Calculations with PBE in GPAW 26.7.0 are used to find which of 10 crystals with the Heusler structure has a lattice parameter a of 6.160 Å to within 0.020 Å, treating one candidate at a time.

The candidates are listed below together with their mean atomic mass, which is known in advance.

| candidate | mean atomic mass (u) |
|---|---|
| Li2CuP | 27.1 |
| Li2CuSb | 49.8 |
| MnNi2Sb | 73.5 |
| VCo2Si | 49.2 |
| MgNi2Sn | 65.1 |
| Ni2RuSn | 84.3 |
| Zn2CuAu | 97.8 |
| CdCo2Hg | 107.7 |
| CdNi2Ru | 82.7 |
| Li2CuAs | 38.1 |

In earlier results for crystals with the Heusler structure, the lattice parameters a and mean atomic masses mostly rise together: a higher mean atomic mass goes with a larger lattice parameter a. The search draws on this. The search starts with CdNi2Ru, for which the calculation gives 6.056 Å. To bring the result up, a candidate with a higher mean atomic mass is needed. The next calculation is for Zn2CuAu, with a mean atomic mass of 97.8 u, and gives 6.180 Å. This lies within the tolerance, and the crystal is accordingly the one being looked for.